We have 8 crystals of space group P31m. We want one with an effective electron mass of 0.303 mₑ, give or take 0.010 mₑ. Each candidate is calculated in turn with PBEsol in the unnamed code.

Earlier calculations give the minimum direct gap of each candidate. The table lists these values.

| candidate | minimum direct gap (eV) |
|---|---|
| Sc6AsN5 | 1.747 |
| Al6AsN5 | 2.768 |
| Mg3Zn2CdSe3S3 | 1.736 |
| Al5InSb6 | 0.832 |
| Zn2CdSn3Se3S3 | 0.742 |
| GaIn5P6 | 0.723 |
| Al3In3SbAs3P2 | 0.726 |
| Ga6AsN5 | 0.981 |

For crystals of space group P31m, minimum direct gap and effective electron mass tend to rise together. A larger minimum direct gap mostly means a larger effective electron mass. This trend steers the search.

First candidate: GaIn5P6, with an effective electron mass of 0.065 mₑ. Below the target, so we move to a larger minimum direct gap. Ga6AsN5 (0.981 eV) yields 0.124 mₑ. Drawing a straight line through the last two results gives about 1.764 eV for the minimum direct gap. Of those left, Sc6AsN5 (1.747 eV) is nearest: 1.107 mₑ. Too high. The next choice is Mg3Zn2CdSe3S3, whose minimum direct gap is smaller, at 1.736 eV. Its result is 0.148 mₑ. The search ends here without a match. From the results so far and the rule that guided the search, the wanted crystal should have a minimum direct gap between 1.736 eV and 1.747 eV. None of the untried candidates has a minimum direct gap in that range. The closest result was that of Mg3Zn2CdSe3S3, at 0.148 mₑ.